The runs below seek the pressure at which Ca3Ga (Fm-3m) has a Fermi velocity of 3.704 ×10⁵ m/s, within 0.020 ×10⁵ m/s. All of them were carried out with r2SCAN in VASP. Runs can be carried out at 0, 2, 4 and 6 GPa and at no other settings.

At 0 GPa, the starting point, the calculation yields 3.933 ×10⁵ m/s.

The search began at one end of the settings, where the result turned out too high. Only one direction was left open after that, and the following run, at 4 GPa, gave 3.570 ×10⁵ m/s.

Drawing a straight line through the two most recent results puts the target at about 2.5 GPa. The closest setting that can be used is 2 GPa, which gives 3.704 ×10⁵ m/s.

This is within the tolerance of the target, so the search ended here after three runs.